Among 10 crystals that contain aluminium, a crystal is sought with a heat capacity at 300 K of 21.8 J/(K·mol of atoms), within a tolerance of 0.2 J/(K·mol of atoms). The heat capacity at 300 K of each candidate is calculated in turn with PBEsol, using VASP.

Previous calculations supply the following values of the mean nearest-neighbour distance for the candidates.

```
candidate   structure  mean nearest-neighbour distance (Å)
Al4Sb3As        P-43m                                 2.57
Al3GaSb4        P-43m                                 2.66
Al2PN            R-3m                                 2.22
Sc2AlInN4        R-3m                                 2.19
Al2NiRu       Heusler                                 2.53
Al4Ni3Os        Im-3m                                 2.52
Ti2AlRu        P4/mmm                                 2.68
Al3In      Cu3Au type                                 2.98
NbAlO4           C2/c                                 1.85
ScAlAg2       Heusler                                 2.82
```

The choice is guided by a trend in earlier results for crystals that contain aluminium: those with a larger mean nearest-neighbour distance mostly show a higher heat capacity at 300 K.

The first calculation, for NbAlO4, gives a heat capacity at 300 K of 17.6 J/(K·mol of atoms). Since the value falls short of the target, the next candidate should have a larger mean nearest-neighbour distance. The choice falls on Al4Ni3Os (2.52 Å), which gives 22.8 J/(K·mol of atoms). This result is too high, so a crystal with a smaller mean nearest-neighbour distance is taken next: Al2PN, with a mean nearest-neighbour distance of 2.22 Å. It gives 21.7 J/(K·mol of atoms). This identifies the crystal sought, and the search concludes after three runs.